Question: which of the 12 crystals of space group R3m reaches a maximum zone-centre phonon frequency without LO shift of 368.24 cm⁻¹, within 10.00 cm⁻¹? It is answered by calculating one candidate at a time with PBEsol in VASP. For each candidate, earlier calculations provide the volume per atom:

| candidate | volume per atom (Å³) |
|---|---|
| YInN2 | 16.7 |
| ZnCd4Te4Se | 31.7 |
| Zn3Be2Se2S3 | 18.4 |
| Al2Ga3SbAs4 | 23.9 |
| Li2ZnCdP2 | 16.8 |
| Ni2AsI | 20.3 |
| KIO3 | 17.0 |
| CdHgO2 | 17.0 |
| ZnS | 19.2 |
| In7Sb2As4P | 29.6 |
| Li3VTe3S | 30.5 |
| Al3GaSb2As2 | 26.0 |

Since earlier results for crystals of space group R3m mostly pair a larger volume per atom with a lower maximum zone-centre phonon frequency without LO shift, this trend directs the search. The search begins with ZnCd4Te4Se, which gives 190.69 cm⁻¹. The result lies below the target, so Al2Ga3SbAs4, whose volume per atom is smaller at 23.9 Å³, is tried. It gives 370.94 cm⁻¹. The search therefore ends here, after two runs, with the crystal that reaches 368.24 cm⁻¹.